Of 13 crystals of four elements, one was sought with a mean nearest-neighbour distance of 2.6885 Å, within 0.0400 Å. The mean nearest-neighbour distance was calculated candidate by candidate, using PET-OMAD-S in UPET 0.3.1. The mean atomic mass of each candidate was already known:

```
candidate   structure  mean atomic mass (u)
Si2GeSn3N8         C2                    43
Y2SiGeO7         C2/m                    36
Pd2Ir2SiGe       P3m1                   116
AlGaSbN          Pmm2                    58
InCuAgPd         P3m1                    98
Ga3InAsN3        P3m1                    55
TaNbSiC           R3m                    78
Ru2Mo2CN3        P3m1                    56
Y2Sc4AlN7        Imm2                    34
Zn3InAs2P       P-6m2                    70
Ba2HfTiO6        Amm2                    60
Na2Ag2SeS        P4mm                    62
KMg4As2P       P4/mmm                    40
```

Guide for the choice: in earlier results for crystals of four elements, those with a higher mean atomic mass mostly also had a larger mean nearest-neighbour distance. The first crystal calculated was Zn3InAs2P, with a result of 2.4697 Å. Result too low. Moved to a higher mean atomic mass with TaNbSiC (78 u): 2.3076 Å. The result for TaNbSiC moved away from the target, against the rule of thumb, so the mean atomic mass was not all that counted. The search went on. To bring the value up toward the target, a higher mean atomic mass was tried: InCuAgPd, at 98 u, which gave 2.6909 Å. The value fell within the tolerance, so the search ended with this crystal.